# Adjustment of biaxial strain in the (0001) plane toward a set volume per atom for Au3Pt2 (R-3m)

The aim was to find the biaxial strain in the (0001) plane at which the volume per atom of Au3Pt2 (R-3m) reached 17.757 Å³, within 0.040 Å³. Calculations with EAM in LAMMPS were used. Runs were possible only at -2, -1, 0, +1 and +2 %.

At 0 %, the first run gave 17.426 Å³.

The value so far was too low. Since stretching a crystal usually gives it more volume, the next run used +1 %, which gave 17.600 Å³.

From a straight line through the last two points, the target lay at about +1.9 %. A run at the nearest available setting, +2 %, returned 17.770 Å³.

This was close enough to 17.757 Å³ to end the search. In total it took three runs.

For reference, each run is listed below in order of execution.

\begin{tabular}{lr}
\hline
strain (\%) & volume per atom (Å³) \\
\hline
0 & 17.426 \\
1 & 17.600 \\
2 & 17.770 \\
\hline
\end{tabular}